# The cohesive energy of crystals that contain gallium and the search for a target value

The task is to find, among 8 crystals that contain gallium, a crystal with a cohesive energy of 1.4 eV/atom within 0.1 eV/atom. We calculate one candidate after another with Hartree-Fock, using VASP 6.6.1. Before these calculations, we relax the crystal structures with HSE06.

For every candidate, the mean atomic mass is already known. The table shows these values.

| candidate | structure | mean atomic mass (u) |
|---|---|---|
| GaCuS2 | R-3m | 49.3 |
| Ga2SbP | P-4m2 | 73.0 |
| GaCdAsS | R3m | 72.3 |
| GaAgO2 | R-3m | 52.4 |
| GaP | zinc blende | 50.3 |
| AgGaS2 | P3m1 | 60.4 |
| GaSb | zinc blende | 95.7 |
| GaCuO2 | R-3m | 41.3 |

For crystals that contain gallium, earlier results link a higher mean atomic mass to a lower cohesive energy in most cases, and this guides the choice. We begin the search with GaCuS2. Its cohesive energy comes out as 2.0 eV/atom. With the result above the target, we turn to a higher mean atomic mass. The candidate Ga2SbP has a mean atomic mass of 73.0 u and gives 1.6 eV/atom. To bring the result down, we look for a crystal with a higher mean atomic mass. GaSb, at 95.7 u, gives 1.4 eV/atom. That is close enough to 1.4 eV/atom, and the search ends with this crystal.